## Finding the strain along [111] under uniaxial stress that gives Mg3ZnO4 (Pm-3m) the band gap we want

Our goal here is a band gap of 2.219 eV for Mg3ZnO4 (Pm-3m), within 0.005 eV. We vary the strain along [111] under uniaxial stress and calculate each setting with PBE in VASP. The runs are limited to -4.5, -3, -1.5 and 0 %, and nothing in between.

We begin with -1.5 %, which gives 2.163 eV. We need a higher value but can't tell the direction from one run, so we check -4.5 %. It gives 2.220 eV. We now hit 2.219 eV within the tolerance, which finishes the search after two runs. We can interpolate between the runs to find where exactly 2.219 eV falls: at about -4.45 %.